## Searching crystals of space group R3c for a chosen minimum optical phonon frequency

We looked among 13 crystals of space group R3c for one whose minimum optical phonon frequency came to 25 cm⁻¹, within 6 cm⁻¹, calculating one candidate after another with PET-OMat-S in UPET. Earlier calculations had already given the bulk modulus of each candidate, as listed below.

| candidate | bulk modulus (GPa) |
|---|---|
| Cu3PS3 | 45.8 |
| AlGaS3 | 89.3 |
| ZnSiS3 | 82.5 |
| LiNbO3 | 105.7 |
| MgTiO3 | 151.8 |
| CrRuO3 | 201.8 |
| RuBiO3 | 144.4 |
| MnPtO3 | 163.5 |
| CrCoO3 | 194.3 |
| CrInO3 | 167.9 |
| Zr3CN | 176.3 |
| ZrMnO3 | 159.5 |
| ScAlO3 | 178.2 |

For crystals of space group R3c, earlier results suggested that a higher bulk modulus usually meant a higher minimum optical phonon frequency, so the search followed that lead.

The calculation for MnPtO3, the first candidate, gave 139 cm⁻¹. Too high, and the search moved to a lower bulk modulus, choosing ZnSiS3 (82.5 GPa), which gave 76 cm⁻¹. The value was too high, pointing to a lower bulk modulus. The next candidate, Cu3PS3 with 45.8 GPa, gave 22 cm⁻¹. The match was close enough to 25 cm⁻¹, and the search among the crystals ended with this one.